## Control of volume per atom in NaNO3 (R-3c) by biaxial strain in the (0001) plane

At which biaxial strain in the (0001) plane does the volume per atom of NaNO3 (R-3c) come to 12.870 Å³, within 0.020 Å³? This question is addressed by PBE+D3 calculations performed with CP2K 2026.2. The settings considered here are limited to -2.4, -1.2, 0, +1.2 and +2.4 %.

Starting at 0 %, we obtain 12.635 Å³.

The present value is too low. Because stretching a crystal usually gives it more volume, the appropriate next setting is +2.4 %, and this yields 12.874 Å³. The target is reproduced within the tolerance, and the search terminates at this point.